**The biaxial strain in the (100) plane that gives Ca2GeO4 (I4/mmm) a chosen median optical transition energy**

At which biaxial strain in the (100) plane does the median optical transition energy of Ca2GeO4 (I4/mmm) reach 9.6 eV? A deviation of 0.1 eV is allowed. The runs use r2SCAN in VASP. The settings at which a calculation may be performed are restricted to -0.75, 0, +0.75 and +1.5 %.

The search begins at 0 %. There the value is 9.9 eV. The value is above the target. The direction is not yet known. A second run at −0.75 % gives 10.0 eV.

The last change moved away from the target. The next run goes the other way, to +1.5 %. It yields 9.6 eV. This result is within the tolerance. In total the search used three runs.